# Share of Ni replaced by Pd as a means of setting the volume per atom of NiGe (Pnma)

The aim here is to find the share of Ni replaced by Pd for which NiGe (Pnma) has a volume per atom of 15.831 Å³, within 0.100 Å³, using MACE-MPA-0 calculations in MACE. Runs are limited to 0, 25, 50, 75 and 100 %, and no intermediate settings are available.

A first calculation is made at 0 % and gives 13.717 Å³.

A value that is too low at the outermost setting leaves only one direction for the search. The next run therefore used 50 %, and the value obtained was 15.155 Å³.

A linear estimate from the last two results places the target near 74 %. We therefore run at 75 %, the closest available setting, and obtain 15.825 Å³.

The deviation from the target is now within the tolerance. In all, three runs were made.